Finding the pressure that gives GaGeBiSe4 (I-4m2) the wanted mean nearest-neighbour distance

For GaGeBiSe4 (I-4m2), we look for the pressure at which the mean nearest-neighbour distance comes to 2.726 Å, allowing 0.003 Å either way. We use PBE in the unnamed code for each calculation. The available settings are 0, 1, 2, 3 and 4 GPa, and runs can only be done at these values.

At 0 GPa, the first calculation gives 2.740 Å. The value so far is too high. Since pressure usually brings the atoms closer together, the next run uses 2 GPa, and it gives 2.712 Å. A straight line through the last two runs reaches the target at about 1.0 GPa. The nearest setting available is 1 GPa, and it gives 2.726 Å. That is close enough to the target of 2.726 Å, so the search stops here after three runs.